This section shows how to search a set of 11 crystals that contain titanium for a density of states near the Fermi level of 0.581 states/eV per atom, within 0.030 states/eV per atom. The density of states near the Fermi level of each candidate is calculated in turn with vdW-DF in SIESTA. It should be mentioned that the crystal structures were taken from an earlier relaxation with PBEsol.

To guide the search we use the mean atomic mass, which is known for each candidate and shown in the following table.

```
candidate	mean atomic mass (u)
TiN (rock salt)	30.9
TiNbO4 (Cmmm)	34.1
CaTiB4C4 (P4/m)	17.9
HfTi2N3 (P-3m1)	52.7
Ti2ZnPd (P4/mmm)	66.9
La2TiCoO6 (P4/mmm)	48.1
Ti2ZnPt (P4/mmm)	89.0
TiVO4 (Cmmm)	27.1
Hf2Ti2TaN5 (Imm2)	70.4
TiCrCo2Sb2 (R3m)	76.9
Ti2AlC (P6_3/mmc)	33.7
```

To choose among the candidates, we can draw on earlier results for crystals that contain titanium. In these, crystals with a higher mean atomic mass mostly have a higher density of states near the Fermi level. A first calculation is made for Ti2ZnPd. The result is 1.059 states/eV per atom. The result exceeds the target. Following the rule of thumb, we move to a lower mean atomic mass and calculate TiN, whose mean atomic mass is 30.9 u. The result is 0.415 states/eV per atom. The last two results define a straight line, which reaches the target at a mean atomic mass of approximately 40.2 u. The remaining candidate nearest to this is TiNbO4, with 34.1 u, and it gives 0.576 states/eV per atom. With this result we have found the crystal we were looking for, and no further candidates need to be examined.